**Mean nearest-neighbour distance of In7Ni4Cu3 (P3m1) as a function of pressure**

The question is this. At what pressure does the mean nearest-neighbour distance of In7Ni4Cu3 (P3m1) reach 2.64 Å, within 0.01 Å? We answer it with PET-OMat-S calculations in UPET 0.3.1. Calculations can be run at 0, 5, 10 and 20 GPa, and at no other setting.

A first calculation at 10 GPa gives 2.60 Å. The result so far is too low. Physics gives a guide here: pressure usually brings the atoms closer together. Following it, we choose 0 GPa and obtain 2.71 Å. Fit a straight line to the last two points. It meets the target at about 6.4 GPa. So the next run is at 5 GPa, the nearest setting, and gives 2.64 Å. This meets the target of 2.64 Å. We stop here.